# Finding the pressure that gives TiNiSi (Pnma) a set volume per atom

The pressure is sought at which the volume per atom of TiNiSi (Pnma) comes to 12.44 Å³ (tolerance 0.03 Å³). Method: PBEsol in VASP 6.6.1. Runs are possible only at 0, 3, 6 and 9 GPa.

The run at 0 GPa comes out at 12.81 Å³. Value too high. Since pressure lowers the volume per atom, next: 3 GPa, giving 12.61 Å³.

Drawing a straight line through the last two results gives roughly 5.5 GPa. The closest setting, 6 GPa, yields 12.43 Å³. This is within the tolerance of the target, so the search ends.